We search 11 crystals that contain magnesium for a band gap of 3.491 eV, within 0.200 eV, using TASK calculations in GPAW, one candidate after another. Structures were not relaxed with the method used here but earlier, with HSE06.

Each candidate's mean atomic mass is given below. It does not need to be calculated:

| candidate | structure | mean atomic mass (u) |
|---|---|---|
| Mg2TeS | Cm | 52.07 |
| MgGa2SiAs4 | Ama2 | 61.44 |
| MgS | NiAs type | 28.18 |
| Mg5TeSe4 | I4/m | 56.50 |
| Mg4TeSe3 | Pm-3m | 57.72 |
| MgCu2GeSe2S2 | C2 | 55.76 |
| MgCu2SiS4 | Pmn2_1 | 38.47 |
| MgGa2SiAs4 | I-42m | 61.44 |
| MgS | rock salt | 28.18 |
| MgPbP2 | I-42d | 73.36 |
| Mg2GeSnO6 | C2/m | 33.59 |

For crystals that contain magnesium, the mean atomic mass and the band gap mostly move in opposite directions in earlier results, with a higher mean atomic mass going with a smaller band gap. The choice below follows this. As a first candidate, Mg2TeS gives 4.080 eV. Too high. A higher mean atomic mass is needed, so Mg4TeSe3 (57.72 u) is next, giving 3.389 eV. This crystal matches the target of 3.491 eV within the tolerance, so it is the one we were looking for.